## Minimum direct gap of LuYSi2O7 (C2) as a function of strain along [001] under uniaxial stress

The aim here is to find the strain along [001] under uniaxial stress at which LuYSi2O7 (C2) has a minimum direct gap of 4.56 eV, give or take 0.01 eV. Each run uses LDA in GPAW. The structures used here had been relaxed beforehand with a different method, r2SCAN. The available settings are limited to -1.6, -0.8, 0, +0.8 and +1.6 %.

Run one is at 0 % and comes out at 4.60 eV. Since the result is above the target and one run cannot show the way, the next run is at +0.8 %. It comes out at 4.62 eV. A straight line through the last two runs reaches the target at about -1.60 %. The nearest available setting is -1.6 %, which gives 4.53 eV. Drawing a straight line through the last two results puts the target near -0.80 %. We run the nearest available setting, -0.8 %, and get 4.56 eV. That falls within tolerance, which finishes the search in four runs.